Using PBEsol in GPAW 26.7.0, I searched 14 crystals of space group I-4 for an effective hole mass of 0.489 mₑ, within 0.060 mₑ, one calculation at a time. The structures themselves come from an earlier relaxation with r2SCAN. For each candidate, the minimum direct gap is known from earlier calculations. Here are the values.

| candidate | minimum direct gap (eV) |
|---|---|
| YGa2InN4 | 1.61 |
| Cd2SiSnP4 | 1.09 |
| Be2GeSnAs4 | 0.94 |
| YAlGa2N4 | 2.50 |
| MgCdSn2P4 | 0.81 |
| LiPbBO4 | 1.83 |
| ZnGaInTe4 | 0.94 |
| Na2BeSnS4 | 2.32 |
| BeAg2SnS4 | 0.90 |
| HfSnS4 | 1.54 |
| TiSnS4 | 1.15 |
| ZrSnS4 | 1.41 |
| Ga2CuAuS4 | 0.34 |
| ZnGa2S4 | 2.32 |

Earlier results for crystals of space group I-4 show that those with a larger minimum direct gap mostly have a larger effective hole mass, and I used this to guide my choice. I began with Na2BeSnS4 and got 0.622 mₑ. The result is above the target, so I picked LiPbBO4, whose minimum direct gap is smaller at 1.83 eV. It gives 2.640 mₑ. The result for LiPbBO4 moved away from the target, against the rule of thumb, so the minimum direct gap is not all that counts. I carried on with the search. Since the value is too high, I chose Ga2CuAuS4, with a minimum direct gap of 0.34 eV, which is smaller. The result is 0.224 mₑ. Falling short of the target, I turned to a crystal with a larger minimum direct gap, BeAg2SnS4 at 0.90 eV. It gives 0.465 mₑ. This is the crystal I was looking for, and the search ends after four runs.